### Search over biaxial strain in the (0001) plane for a target in-plane stress in Y2O3 (R-3c)

We search for the biaxial strain in the (0001) plane at which the in-plane stress of Y2O3 (R-3c) reaches -2.0 GPa within 0.4 GPa, using PBE calculations in VASP. The available settings are limited to -1.5, -0.75, +0.75 and +1.5 %.

The first run, at +1.5 %, gives 4.3 GPa.

The current value is too high. Since more stretching needs more tensile stress, the next run uses +0.75 % and gives 2.2 GPa.

A linear estimate from the last two runs places the target near -0.75 %. We run the closest available setting, -0.75 %, and obtain -2.2 GPa.

This value is within the tolerance, which ends the search.